The mean nearest-neighbour distance of Al4Cu3 (C2/m) as a function of thickness of a film with (100) faces

Calculations with MACE-MPA-0, performed in MACE, are used to determine the thickness of a film with (100) faces at which the mean nearest-neighbour distance of Al4Cu3 (C2/m) equals 2.589 Å to within 0.001 Å. Within this study, a crystal can be evaluated at 4.3, 8.7, 13 and 17.4 Å only.

The initial setting is 13 Å. This gives 2.596 Å. The result lies above the target. To establish which way to proceed, the calculation is repeated at 4.3 Å, with the result 2.589 Å. This value satisfies the tolerance, and the search therefore ends.